Calculations with PBEsol, run in VASP 6.6.1, were used to find the pressure that brings the mean nearest-neighbour distance of ZrMoO5 (I4mm) to 1.8435 Å, allowing a deviation of 0.0020 Å. Calculations for this entry are available only at 0, 4, 8 and 12 GPa.

The first run, at 0 GPa, gives 1.8595 Å. Given that pressure usually brings the atoms closer together, a result that is too high calls for a move toward 8 GPa. The run there gives 1.8283 Å. By a linear estimate from the last two runs, the target should lie near 4.1 GPa. Using the closest available setting, 4 GPa, gives 1.8431 Å. This result lies within the tolerance, and the search ends.